The question for Zn5TeC2 (P-62m) is at which biaxial strain in the (0001) plane its density reaches 5.927 g/cm³, within 0.020 g/cm³. I am answering it with PBE calculations in VASP. Runs are possible only at -3, -2, -1 and 0 %, so the answer has to come from these settings.

I started at 0 %, which gives 5.813 g/cm³. The value so far was too low. Since stretching a crystal usually lowers its density, I moved to -2 %, on the side this points to, and obtained 6.021 g/cm³.

Fitting a line to the last two runs puts the target at about -1.1 %, so I went to -1 % as the nearest setting. It gives 5.916 g/cm³. This meets the target within the tolerance, so I concluded the search after three runs.